Search over biaxial strain in the (001) plane for a target density of NaMnO2 (P-1)

Target: a density of 4.428 g/cm³ (within 0.010 g/cm³) for NaMnO2 (P-1). The biaxial strain in the (001) plane is varied and each setting is calculated with PBEsol in VASP. The entries for this crystal cover -3, -2, -1 and 0 % and no other settings.

The first run, at −3 %, gives 4.463 g/cm³. The current result is too high, and stretching a crystal usually lowers its density. The search therefore moves to −2 %. This gives 4.397 g/cm³. Between the neighbouring settings −3 % and −2 %, the result crosses the target of 4.428 g/cm³, but both values miss the tolerance. Closest is −2 %, giving 4.397 g/cm³. A straight line through the two results meets the target at roughly −2.5 %.